Of 13 crystals of space group I4/mmm, one is sought whose transverse speed of sound is 3.0 km/s, within 0.1 km/s. Runs use PBEsol in VASP 6.6.1, one candidate after another.

Values of mean nearest-neighbour distance for the candidates come from earlier calculations and are given below.

```
candidate,mean nearest-neighbour distance (Å)
TaW2,2.7445
CrN,2.0297
SrGa2Cd2,2.7701
Mg6HgO7,2.0843
LiCu2P2,2.3652
Sr2Hg,3.3743
Ca2Sb,3.1734
W2S5O,2.1692
CaRu2Ge2,2.5870
BaIr2P2,2.5523
Li3Pd,2.6665
Al3Ag,2.8538
BaBe2P2,2.4370
```

Earlier results suggest a rule for crystals of space group I4/mmm. Those with a larger mean nearest-neighbour distance mostly show a lower transverse speed of sound, and the next candidate is picked accordingly. The first candidate is Ca2Sb, with a transverse speed of sound of 2.8 km/s. That is too low, so next comes a crystal with a smaller mean nearest-neighbour distance: Al3Ag, at 2.8538 Å. It gives 2.3 km/s. Against the rule of thumb, Al3Ag ends up further from the target. Clearly mean nearest-neighbour distance is not the only factor. The search goes on. Since the value is too low, BaIr2P2 is chosen for its smaller mean nearest-neighbour distance of 2.5523 Å. Its result is 2.4 km/s. Too low. The next candidate should have a smaller mean nearest-neighbour distance, so LiCu2P2 (2.3652 Å) is tried. It gives 2.9 km/s. The answer is LiCu2P2, at 2.9 km/s. Four runs were needed.